For In5SbAs4 (Cm), we want a lattice parameter c of 10.8675 Å (within 0.0080 Å) and ask which share of In replaced by Pb gives it. Calculations with PBEsol in VASP were used to find out. The calculations could be done at 0, 6.67, 10 and 20 % only.

At 0 %, the result is 10.6966 Å. The value from the first run, at the extreme setting, was too low. With only one direction left to go, we moved on to 10 %. This run gave 10.7549 Å. The last step went the right way but not far enough, so we went on to 20 %. It gives 10.8649 Å. That does it. 20 % gives 10.8649 Å, and we reached the target of 10.8675 Å in three runs.